## Selecting from films with (11-20) faces that contain oxygen by electron affinity

Which of 8 films with (11-20) faces that contain oxygen has an electron affinity of 4.98 eV, within 0.10 eV? The electron affinity is calculated with HSE06 in the unnamed plane-wave code, one candidate at a time. The calculations start from structures already relaxed with r2SCAN.

From earlier calculations, the band gap of every candidate is already known.

| candidate | crystal structure | film | band gap (eV) |
|---|---|---|---|
| NaCoO2(11-20) | R-3m | 5.8 Å | 2.64 |
| LiNbO2(11-20) | P6_3/mmc | 5.7 Å | 0.67 |
| ScGaCu2O4(11-20) | P-3m1 | 4.6 Å | 2.14 |
| LaYO3(11-20) | P-3m1 | 3.8 Å | 3.85 |
| LaAlO3(11-20) | R-3c | 10.7 Å | 5.20 |
| CaRu2O6(11-20) | P-31m | 10.4 Å | 0.52 |
| ScInCu2O4(11-20) | P-3m1 | 4.9 Å | 1.63 |
| WO3(11-20) | P6/mmm | 12.4 Å | 1.86 |

Within films with (11-20) faces that contain oxygen, band gap and electron affinity mostly move in opposite directions in earlier results, with a larger band gap giving a smaller electron affinity. This guides which candidate comes next.

The first calculation, for ScInCu2O4(11-20), gives 3.25 eV. Since the value is too low, CaRu2O6(11-20) follows, with its smaller band gap of 0.52 eV. The result is 4.97 eV. It is therefore the crystal that was sought, and no further candidates need checking.